In this example we ask which of 11 crystals that contain indium has a band gap of 1.616 eV, within 0.080 eV. The band gap is calculated for one candidate at a time, using evGW@r2SCAN in VASP. It should be mentioned that the crystal structures were taken from an earlier relaxation with r2SCAN. To guide the search we use the mean atomic mass, which is known for each candidate and shown in the following table.

| candidate | mean atomic mass (u) |
|---|---|
| In6SbAsP4 (C222) | 84.12 |
| In6BSb7 (R3) | 110.86 |
| GaIn4As2P3 (Imm2) | 77.18 |
| AlInP2 (Pmn2_1) | 50.94 |
| InP (zinc blende) | 72.90 |
| Ga3InAs4 (P-43m) | 77.96 |
| AlIn6Sb7 (R3) | 112.02 |
| Ga3InP4 (P-43m) | 55.99 |
| GaIn4Sb2P3 (Imm2) | 86.54 |
| Ga3InSb4 (P-43m) | 101.38 |
| KInP2S7 (C2) | 40.03 |

Within crystals that contain indium, earlier results show that the band gap is mostly smaller when the mean atomic mass is higher. This observation guides the choice that follows.

For the first run we choose GaIn4As2P3, and obtain 1.049 eV.

Since the value is too low, the next candidate should have a lower mean atomic mass. We take InP (72.90 u) and find 1.421 eV.

Because this is too low, the next run is for Ga3InP4, a crystal with a lower mean atomic mass (55.99 u). It yields 2.244 eV.

At this point the search has no crystal to propose. With 1.616 eV as the goal, the results so far and the rule we followed indicate a mean atomic mass between 55.99 u and 72.90 u for the wanted crystal. None of the remaining candidates has a value in that range. For reference, the closest result was that of InP, at 1.421 eV.